Calculations with PBEsol in VASP 6.6.1 were used to find the strain along [0001] under uniaxial stress that brings the band gap of SiC (P6_3mc) to 2.040 eV within 0.005 eV. Within this data set, the setting takes the values -0.5, 0, +0.5 and +1 % only.

Starting at 0 %, the calculation gives 2.109 eV. As the value is above the target and its dependence on the setting is not yet known, a further run was made at −0.5 %, yielding 2.141 eV. A straight line through the last two runs reaches the target at about +1.08 %. The nearest available setting is +1 %, which gives 2.038 eV. The deviation from the target of 2.040 eV is within the tolerance, and the search ends after three runs.